For Ni5AuSn6 (R-3), I want to know at which biaxial strain in the (0001) plane the volume per atom equals 18.12 Å³ to within 0.02 Å³. I run SevenNet 0.13.0 with SevenNet-l3i5 at a series of settings to find out. Runs are possible only at -2.25, -1.5, -0.75 and 0 %, so the answer has to come from these settings.

My first calculation was at 0 %. The result is 18.37 Å³.
The value so far was too high. Since stretching a crystal usually gives it more volume, I moved to −0.75 %, on the side this points to, and obtained 18.24 Å³.
On a linear estimate through the last two runs, the target lies at about −1.44 %. I used −1.5 %, the nearest available, and obtained 18.12 Å³.
This meets the target within the tolerance, so I concluded the search after three runs.